The task is to find, among 14 oxygen interstitials in crystals that contain indium, one with a defect formation energy of −1.9 eV ± 0.2 eV. Candidates are calculated one after another with SevenNet-0 in SevenNet 0.13.0. The following values of maximum shift of a host atom come from earlier calculations on the candidates.

| candidate | crystal structure | defect | max. shift of a host atom (Å) |
|---|---|---|---|
| Al3InN4 | Pm-3m | O interstitial, cell of 33 atoms | 0.67 |
| Al2GaInO6 | R3 | O interstitial, cell of 41 atoms | 0.75 |
| In2CdO4 | Imma | O interstitial, cell of 29 atoms | 0.72 |
| GaInO3 | R3c | O interstitial, cell of 41 atoms | 0.85 |
| In | fcc | O interstitial, cell of 28 atoms | 0.16 |
| GaInAsN | P3m1 | O interstitial, cell of 37 atoms | 0.40 |
| In4AsP3 | R-3m | O interstitial, cell of 33 atoms | 0.68 |
| Al3Ga2InN6 | Cm | O interstitial, cell of 37 atoms | 0.57 |
| Sc2AlInO6 | R3 | O interstitial, cell of 41 atoms | 0.69 |
| ScIn3 | Cu3Au type | O interstitial, cell of 33 atoms | 0.30 |
| AlGaIn2O6 | R3 | O interstitial, cell of 41 atoms | 0.71 |
| ScInSiGeO7 | P1 | O interstitial, cell of 34 atoms | 0.97 |
| InP | zinc blende | O interstitial, cell of 33 atoms | 0.63 |
| In4As3P | P-43m | O interstitial, cell of 33 atoms | 0.72 |

In earlier results for oxygen interstitials in crystals that contain indium, those with a larger maximum shift of a host atom mostly also had a higher defect formation energy. This trend is used to decide which candidate to try next.

The first run is for the O interstitial in InP and gives −1.0 eV. The value is too high, so the search turns to a smaller maximum shift of a host atom: the O interstitial in Al3Ga2InN6, at 0.57 Å, gives 1.3 eV. The rule of thumb fails for the O interstitial in Al3Ga2InN6, whose result moved away from the target. The maximum shift of a host atom is not all that counts, and further candidates are tried. Because the last result exceeds the target, the O interstitial in In is taken next for its smaller maximum shift of a host atom of 0.16 Å. Its result is −2.0 eV. The deviation is within the tolerance. The crystal sought has therefore been found after three runs.